**Band gap search among crystals that contain magnesium**

Goal: a band gap of 4.9 eV, within 0.2 eV, among 13 crystals that contain magnesium. Method SCAN, program VASP 6.6.1, one crystal per run. Before the runs, all structures had been relaxed with PBEsol. Listed below: candidates and mean atomic mass (known beforehand).

<table>
<tr><th>candidate</th><th>structure</th><th>mean atomic mass (u)</th></tr>
<tr><td>MgV2O6</td><td>C2/m</td><td>25</td></tr>
<tr><td>MgCo</td><td>WC type</td><td>42</td></tr>
<tr><td>MgWO4</td><td>I4_1/amd</td><td>45</td></tr>
<tr><td>MgZr2Hf</td><td>Pmm2</td><td>96</td></tr>
<tr><td>MgHgSe10</td><td>C2/m</td><td>85</td></tr>
<tr><td>BaMgAsCl</td><td>P4/nmm</td><td>68</td></tr>
<tr><td>MgZnAl4O8</td><td>F-43m</td><td>23</td></tr>
<tr><td>Mg2Zn3O5</td><td>R3m</td><td>32</td></tr>
<tr><td>Mg2Ni</td><td>P6_222</td><td>36</td></tr>
<tr><td>Mg3ZnO4</td><td>I4/mmm</td><td>25</td></tr>
<tr><td>MgCdSn2O6</td><td>Pmn2_1</td><td>47</td></tr>
<tr><td>Mg2OsH6</td><td>Fm-3m</td><td>27</td></tr>
<tr><td>Mg2TiO4</td><td>P-3m1</td><td>23</td></tr>
</table>

Earlier results for crystals that contain magnesium show that a higher mean atomic mass mostly goes with a smaller band gap. This guides the choice of candidates here.

Run 1, MgZr2Hf: band gap 0.0 eV.

Below target, so lower mean atomic mass next: Mg2Ni, mean atomic mass 36 u, gives 0.0 eV.

This is too low, so the next candidate has a lower mean atomic mass: Mg2TiO4, with 23 u. It gives 4.9 eV.

This crystal fits. No further candidates checked.